### Finding a crystal with a set volume per atom among crystals that contain sulfur

Among 12 crystals that contain sulfur, the aim was a volume per atom of 29.4 Å³ to within 0.6 Å³. Each candidate was calculated in turn with PBE in VASP 6.6.1. Each candidate's mean atomic mass, known beforehand, is listed here.

| candidate | mean atomic mass (u) |
|---|---|
| BeS (Pbam) | 20.5 |
| Be2Cd2S (I4/mmm) | 55.0 |
| Cd4S (P4/mmm) | 96.3 |
| Sn2SeS3 (I4/mmm) | 68.8 |
| ZnCd2SeS2 (P-3m1) | 72.2 |
| In2SiS (P3m1) | 72.4 |
| Cd4SeS3 (P-4m2) | 78.1 |
| ScGaSI2 (P4/mmm) | 80.1 |
| GaSbTe2S (P3m1) | 95.7 |
| CdS (P6/mmm) | 72.2 |
| Be2S3 (Pmm2) | 22.8 |
| TiSnS4 (F-43m) | 49.1 |

Earlier results for crystals that contain sulfur showed that those with a higher mean atomic mass mostly had a larger volume per atom, and this guided the choice.

1. The first candidate was Sn2SeS3, with a volume per atom of 27.0 Å³.
2. Since the result was too low, we chose Cd4SeS3, with a higher mean atomic mass of 78.1 u. It gave 28.1 Å³.
3. A linear estimate from the last two results gave a mean atomic mass of about 89.1 u. The closest remaining candidate was GaSbTe2S (95.7 u), which gave 32.6 Å³.
4. The linear estimate pointed to a mean atomic mass of about 83.2 u. Among the remaining candidates, ScGaSI2 was nearest with 80.1 u, and it gave 29.4 Å³.

This was the crystal being looked for, and the search ended there.